For Ga3InSeS3 (P3m1), we search for the share of Se replaced by Te that gives a lattice parameter a of 3.7194 Å within 0.0050 Å. The runs use MACE-MPA-0+D3(BJ) in MACE. Calculations are available only at 0, 33.3, 66.7 and 100 %.

At 100 %, the result is 3.7787 Å. The search began at an end of the available settings. That result exceeds the target. The next candidate is 66.7 %, on the only side left. It yields 3.7599 Å.

Still short of the target. A run further on, at 33.3 %, yields 3.7344 Å. A linear estimate from the last two runs gives about 14 %. We run at 0 %, the closest setting, and obtain 3.7085 Å. Between the neighbouring settings 0 % and 33.3 %, the result passes through the target of 3.7194 Å. Neither setting is within the tolerance. The nearest result is 3.7085 Å at 0 %. By linear interpolation, the target would be reached at about 14 %.